Search for the share of In replaced by B at which InAlN2 (Cm) reaches a set lattice parameter c

At which share of In replaced by B does the lattice parameter c of InAlN2 (Cm) come to 4.52 Å, within 0.04 Å? I settle this with PBEsol calculations in VASP 6.6.1. I can run the calculations only at the following settings: 0, 33.3, 66.7 and 100 %.

My first calculation is at 0 %, with a result of 5.34 Å. 66.7 % is my second choice: the first run sat at one end of the available settings and returned a value that was too high, so the remaining options all lie on one side. The run with 66.7 % gives 4.76 Å. Drawing a straight line through the last two runs puts the target at roughly 94 %. I take 100 %, the nearest available, and get 4.53 Å. That meets the target of 4.52 Å within the tolerance, and the search ends after three runs.